This entry documents a search among 14 crystals of space group Fm-3m for an electronic permittivity of 2.707 (tolerance 0.200), evaluating candidates individually with LDA in VASP.

For reference, the minimum direct gaps of the candidates, taken from earlier calculations, are as follows.

\begin{tabular}{lr}
\hline
candidate & minimum direct gap (eV) \\
\hline
Ba2ScTaO6 & 3.067 \\
SrZr2PbO6 & 3.115 \\
SrHf2PbO6 & 3.237 \\
Cs2LiYF6 & 7.752 \\
Ba2TiSnO6 & 3.158 \\
Rb2TeCl6 & 2.541 \\
Cs2NaYF6 & 7.367 \\
BaSrTi2O6 & 1.760 \\
K2SiF6 & 7.809 \\
Cs2RbYF6 & 6.347 \\
K2TaNbO6 & 1.768 \\
SrTi2PbO6 & 1.911 \\
Cs2KYF6 & 6.827 \\
Cs2YAgF6 & 3.284 \\
\hline
\end{tabular}

The search draws on a tendency seen in earlier results for crystals of space group Fm-3m, where those with a larger minimum direct gap mostly have a lower electronic permittivity. For Cs2NaYF6, the first crystal calculated, the electronic permittivity is 2.436. Too low, so the search moves to a smaller minimum direct gap. Cs2KYF6, with 6.827 eV, gives 2.342. For Cs2KYF6, the value departed from the target against expectation, which indicates that the minimum direct gap is not the only relevant factor. Since the result is below target, Cs2RbYF6 is chosen for its smaller minimum direct gap of 6.347 eV. It gives 2.316. Against the guiding tendency, the value for Cs2RbYF6 is further from the target. The search continues, taking this into account, since the minimum direct gap is not decisive on its own. Since the result is below target, Cs2YAgF6 is chosen for its smaller minimum direct gap of 3.284 eV. It gives 2.661. The result is close enough to 2.707, so this is the crystal that was looked for. The search took four runs.